**Finding the biaxial strain in the (001) plane that gives ZrSnPb2O6 (Pmm2) the wanted volume per atom**

At which biaxial strain in the (001) plane does the volume per atom of ZrSnPb2O6 (Pmm2) reach 14.49 Å³, within 0.03 Å³? To answer this, we ran HSE06 calculations in the unnamed code. We only have calculations at -1, 0, +1 and +2 %, so those are the settings to choose from.

The first run, at 0 %, gives 14.14 Å³. So far the result is too low. We know that stretching a crystal usually gives it more volume, so the search moves to +2 %. That run gives 14.48 Å³. This is close enough to the target of 14.49 Å³, and the search ends after two runs.